Among 10 crystals of space group Pmc2_1 that contain nitrogen, one is sought whose formation energy lies within 0.0400 eV/atom of -1.1786 eV/atom. Each candidate is calculated in turn with PBE in VASP.

The mean nearest-neighbour distance of each candidate is known from earlier calculations and is listed below.

| candidate | mean nearest-neighbour distance (Å) |
|---|---|
| Ta2NbN3 | 2.09 |
| In2PN | 2.30 |
| Ga2PN | 2.09 |
| AlGaSbN | 2.15 |
| AlGaAsN | 2.10 |
| AlGaPN | 2.07 |
| ScGaN2 | 2.00 |
| GaAl3N4 | 1.91 |
| GaAlN2 | 1.92 |
| TaNbN2 | 2.05 |

Earlier results for crystals of space group Pmc2_1 that contain nitrogen show that those with a larger mean nearest-neighbour distance mostly have a higher formation energy. This guides the choice of candidates. The search starts with TaNbN2, which gives -0.8017 eV/atom. This is too high, so a crystal with a smaller mean nearest-neighbour distance is taken next: GaAlN2, with 1.92 Å. It gives -0.9357 eV/atom. Above target. Next: GaAl3N4, smaller mean nearest-neighbour distance (1.91 Å). Result: -1.1721 eV/atom. That identifies the crystal in question, and the search stops here.